A target maximum zone-centre phonon frequency without LO shift among crystals that contain indium

This search asks which of 8 crystals that contain indium has a maximum zone-centre phonon frequency without LO shift of 474 cm⁻¹, within 20 cm⁻¹. We calculate the maximum zone-centre phonon frequency without LO shift with PBEsol in the unnamed code, one candidate at a time. The following table gives the known mean atomic mass for all candidates.

```
candidate           mean atomic mass (u)
Al2GaIn2P5 (R3m)                      51
GaInN2 (Cm)                           53
InAgHg2Te4 (I-42m)                   142
InCuPd2 (P3m1)                        98
In2CO (R-3m)                          64
AlGaIn2O6 (R3)                        42
ScInN2 (P4/mmm)                       47
InPd6Sn (Fm-3m)                      109
```

For crystals that contain indium, earlier results link a higher mean atomic mass to a lower maximum zone-centre phonon frequency without LO shift in most cases, and the choice of the next candidate follows this trend. The search begins with GaInN2, which gives 666 cm⁻¹. To bring the value down, the next candidate is InCuPd2, with a higher mean atomic mass of 98 u. It gives 235 cm⁻¹. A linear estimate from the last two results places the target near a mean atomic mass of 73 u. The closest remaining candidate is In2CO, at 64 u, which yields 484 cm⁻¹. This is the crystal the search looks for, so the search stops.